This section determines, by LDA calculations in VASP, the biaxial strain in the (010) plane that brings the band gap of Al3GaO6 (Cm) to 3.959 eV within 0.040 eV. The geometries were taken from a prior relaxation with PBEsol. Only the settings -4.5, -3, -1.5 and 0 % can be computed.

Starting at 0 %, the result is 3.851 eV. An extreme setting was used first and gave a value below the target. The search is thus confined to the settings on the opposite side, of which −3 % is taken next. It yields 4.213 eV. From the last two runs a linear estimate gives about −0.9 %, so the next run is at −1.5 %, the nearest setting to it. It returns 4.046 eV. No available setting meets the tolerance. The target 3.959 eV lies between the results for −1.5 % and 0 %, which are neighbouring settings, but neither result is close enough. The closer of the two is −1.5 %, with 4.046 eV. Linear interpolation between the two results reaches the target at about −0.8 %.